Suppose we need a crystal with a maximum zone-centre phonon frequency without LO shift of 564.5 cm⁻¹, within 30.0 cm⁻¹, from a set of 12 crystals of space group R-3. Calculations with MACE-MPA-0 in MACE are done for one candidate after another. The candidates and their known mean atomic mass are these:

| candidate | mean atomic mass (u) |
|---|---|
| La2FeBiO6 | 63.86 |
| AlRuBi2O6 | 64.20 |
| Li2TaAsO6 | 36.57 |
| MgZrB2O6 | 23.31 |
| ScGaBi2O6 | 62.86 |
| La2MgHfO6 | 57.66 |
| MgAg2C2O6 | 32.73 |
| CdSnS3 | 65.46 |
| La2SnPbO6 | 69.97 |
| VCrO3 | 30.19 |
| Ca2LaRuO6 | 41.61 |
| Na2NbBiO6 | 44.39 |

Earlier results help here. Among crystals of space group R-3, those whose mean atomic mass is higher mostly have a maximum zone-centre phonon frequency without LO shift that is lower, and this guides the choice.

Starting with Li2TaAsO6, we obtain 827.4 cm⁻¹. Since the result is too high, we move to La2MgHfO6, whose mean atomic mass of 57.66 u is higher. Its result is 684.8 cm⁻¹. The value lies above the target, so the next candidate should have a higher mean atomic mass. We choose AlRuBi2O6 (64.20 u) and obtain 578.0 cm⁻¹. It matches the target of 564.5 cm⁻¹, and the search stops with this crystal.